We search for the share of Bi replaced by Se that brings the density of states near the Fermi level of GaInBi2 (R3m) to 0.23 states/eV per atom, with a tolerance of 0.01 states/eV per atom. Each run uses PBE in CP2K. Structure relaxation was done separately, with LDA, before these runs. The choice of settings is limited to 0, 7.14, 12.5 and 25 %.

The search begins at 12.5 %, with a result of 0.20 states/eV per atom. Too low, but a single point does not tell the direction. The second run, at 7.14 %, gives 0.15 states/eV per atom. The result moved away from the target, so we switch to 25 % on the other side and get 0.23 states/eV per atom. The value is close enough to the target, so the search ends after three runs.